## Searching selenium interstitials for a given defect formation energy

We seek, among 8 selenium interstitials, one with a defect formation energy of 3.753 eV (tolerance 0.090 eV). Candidates are calculated one by one with rev-vdW-DF2 in VASP.

Earlier calculations give the maximum shift of a host atom of each candidate, listed below.

```
candidate	crystal structure	defect	max. shift of a host atom (Å)
WMoSe4	P-6m2	Se interstitial, cell of 25 atoms	0.3
AlSe	C2/m	Se interstitial, cell of 37 atoms	1.1
ZrTaSnSe6	P3m1	Se interstitial, cell of 37 atoms	1.2
WMoTe3Se	P3m1	Se interstitial, cell of 25 atoms	0.4
PtSe2	CdI2 type	Se interstitial, +2.4% biaxial strain in the (0001) plane, cell of 28 atoms	1.5
GeSb2Se4	R3m	Se interstitial, cell of 29 atoms	1.2
MoTeSe	P6_3mc	Se interstitial, cell of 25 atoms	0.4
WSe2	P6_3/mmc	Se interstitial, +0.5% biaxial strain in the (0001) plane, cell of 25 atoms	0.3
```

In earlier results for selenium interstitials, the maximum shift of a host atom and defect formation energy mostly move in opposite directions, a larger maximum shift of a host atom going with a lower defect formation energy. This shapes the choice. The first candidate is the Se interstitial in PtSe2. Its defect formation energy comes out at 2.484 eV. The value is too low. Moving to a smaller maximum shift of a host atom, the Se interstitial in AlSe (1.1 Å) gives -0.082 eV. Contrary to the rule of thumb, the Se interstitial in AlSe took the result further from the target. The maximum shift of a host atom alone does not decide the matter, and we go on. Since the value falls short of the target, we choose a smaller maximum shift of a host atom: the Se interstitial in WMoSe4 (0.3 Å), which gives 3.785 eV. We have found the crystal matching 3.753 eV, after three runs.